A series of PET-OMAD-S calculations in UPET 0.3.1 was undertaken to establish the share of Te replaced by S at which the lattice parameter a of InSiTe3 (single layer) lies within 0.030 Å of 6.937 Å. Only the settings 0, 16.7, 66.7, 83.3 and 100 % are open to calculation in the present work.

The initial run was made at 83.3 % and produced 6.340 Å. To determine the direction of change, given that the value is too low, a second run was made at 66.7 %. It produced 6.447 Å. As the last step did not go far enough, though in the right direction, the next setting was 16.7 %. It produced 6.873 Å. The direction of the last step was correct, but its size was not sufficient. Proceeding further to 0 % gave 7.018 Å. The search ends without a setting that satisfies the tolerance. The target of 6.937 Å falls between the results for the adjacent settings 0 % and 16.7 %, and both remain outside the tolerance. Of these, 16.7 % comes closest, giving 6.873 Å. A straight line between the two results would reach the target at about 9 %.